Finding the biaxial strain in the (0001) plane at which CsTlPb2F6 (R3) reaches a target band gap

For CsTlPb2F6 (R3), the biaxial strain in the (0001) plane is varied until the band gap comes to 3.51 eV, within 0.01 eV. The calculations use PBE in VASP. Only the settings -1, -0.5, 0, +0.5 and +1 % are available for runs.

The first run, at 0 %, gives 3.48 eV. Too low. To find the direction, a second run follows at -1 %, giving 3.41 eV. A straight line through the last two runs reaches the target at about +0.43 %. The nearest available setting is +0.5 %, which gives 3.51 eV. This is within the tolerance, and the search ends after three runs.

All runs from the text above, in order of execution, are collected in the table below.

| strain (%) | band gap (eV) |
|---|---|
| 0 | 3.48 |
| -1 | 3.41 |
| 0.5 | 3.51 |